**Searching among crystals of four elements for a target minimum direct gap**

Among 12 crystals of four elements, we search for one with a minimum direct gap of 1.02 eV within 0.20 eV, calculating each candidate separately with HSE06@PBE in GPAW. The crystal structures had been relaxed with PBE before these calculations. The candidates and their known mean atomic masses are listed in the table.

| candidate | mean atomic mass (u) |
|---|---|
| K2SnPbBr6 (P4/mmm) | 88.4 |
| HfGePb2N4 (Cm) | 90.2 |
| ZnCdC2S6 (R-3) | 39.4 |
| Sr4NbAsO8 (C2/m) | 46.2 |
| Y2ZrCdO6 (P2_1/c) | 47.7 |
| ZnHgSeS (P3m1) | 94.3 |
| HfWH2O6 (R-3) | 46.0 |
| Sr2ZnWO6 (P2_1/c) | 52.0 |
| MgSnSeS (R3m) | 63.5 |
| Mg2Cd4SeS5 (P3m1) | 61.5 |
| Sb4PClO4 (C2/m) | 61.7 |
| LaTaSi2O8 (I-4) | 42.0 |

For crystals of four elements, earlier results show that a higher mean atomic mass mostly goes with a smaller minimum direct gap, and the choice of candidates followed this trend.

The first candidate is ZnCdC2S6, and its minimum direct gap comes out as 2.04 eV. Too high, so a crystal with a higher mean atomic mass is tried: Y2ZrCdO6, at 47.7 u, which gives 3.45 eV. Y2ZrCdO6 moves the result away from the target instead of closer, so other factors besides the mean atomic mass matter. The search goes on. Since the value is too high, the next candidate is K2SnPbBr6, with a higher mean atomic mass of 88.4 u. Its result is 1.62 eV. This is too high, so a crystal with a higher mean atomic mass is next: ZnHgSeS, whose mean atomic mass is 94.3 u. It gives 1.10 eV. This crystal meets the target within the tolerance, which ended the search after four runs.